## Search over pressure for a prescribed volume per atom in MgZn2O3 (P3m1)

The aim is to find the pressure at which the volume per atom of MgZn2O3 (P3m1) equals 10.735 Å³ to within 0.050 Å³. Calculations were performed with PET-MAD-S 1.6 in UPET. Within this data set, the setting takes the values 0, 4, 8, 12 and 16 GPa only.

The first run, at 0 GPa, gives 11.801 Å³. It is known that pressure lowers the volume per atom. As the value so far is too high, the next run used 8 GPa and yielded 11.203 Å³. Drawing a straight line through the last two points places the target at about 14.3 GPa. The run at 16 GPa, the nearest available setting, gives 10.724 Å³. With this result inside the tolerance, the search is complete. It required three runs.

All runs are summarized in the table below, in the sequence in which they were carried out.

| pressure (GPa) | volume per atom (Å³) |
|---|---|
| 0 | 11.801 |
| 8 | 11.203 |
| 16 | 10.724 |